Using LDA in VASP 6.6.1, we calculate the minimum direct gap of 10 crystals of space group Pm one after the other until one of them comes within 0.10 eV of 1.68 eV. The candidates and their volume per atom, as known from earlier calculations, are these:

<table>
<tr><th>candidate</th><th>volume per atom (Å³)</th></tr>
<tr><td>BaCaTi2O6</td><td>11.805</td></tr>
<tr><td>BaCaZr2O6</td><td>14.113</td></tr>
<tr><td>GaIn7As2P6</td><td>24.758</td></tr>
<tr><td>Hf3GeSn4N8</td><td>15.476</td></tr>
<tr><td>Na2H2SeO</td><td>14.481</td></tr>
<tr><td>Sn2SeS3</td><td>22.570</td></tr>
<tr><td>Mg3Cd4HgS8</td><td>23.330</td></tr>
<tr><td>MgZn3Se3S</td><td>21.763</td></tr>
<tr><td>BaCaHf2O6</td><td>13.706</td></tr>
<tr><td>ScSb3Te5Se</td><td>29.398</td></tr>
</table>

In crystals of space group Pm, as earlier results show, the minimum direct gap mostly decreases as the volume per atom becomes larger. This served as our guide in the search.

We start with BaCaZr2O6, which gives 3.35 eV. To bring the value down, we take Sn2SeS3, which has a larger volume per atom (22.570 Å³). This gives 0.98 eV. A linear estimate from the last two results gives a volume per atom of about 20.072 Å³. The closest remaining candidate is MgZn3Se3S, at 21.763 Å³. It gives 1.55 eV. The last result falls short, so we go to Hf3GeSn4N8, where the volume per atom is smaller (15.476 Å³). The calculation gives 1.62 eV. This crystal therefore meets the requirement, which completes the search after four runs.